# Screening crystals of the NiAs type for a chosen density

The task is to find, among 12 crystals of the NiAs type, a crystal with a density of 5.4 g/cm³, give or take 0.4 g/cm³. We compute the candidates one by one with LDA in VASP. We already have the mean atomic mass for each crystal, listed below.

```
candidate  mean atomic mass (u)
CuAs                       69.2
PbTe                      167.4
BeS                        20.5
NiSb                       90.2
CuI                        95.2
PtSn                      156.9
PtSb                      158.4
SrO                        51.8
CaSe                       59.5
KF                         29.0
VH                         26.0
AlN                        20.5
```

We use a trend from earlier results for crystals of the NiAs type: where the mean atomic mass is higher, the density is mostly higher.

We calculate CuAs first and get 7.6 g/cm³.

This is too high, so we pick a crystal with a lower mean atomic mass: KF, at 29.0 u. It gives 2.8 g/cm³.

Fitting a straight line to the last two results points to about 50.8 u in mean atomic mass. Among those left, SrO is nearest with 51.8 u. Its result is 5.4 g/cm³.

That is the crystal we were after. The search ends.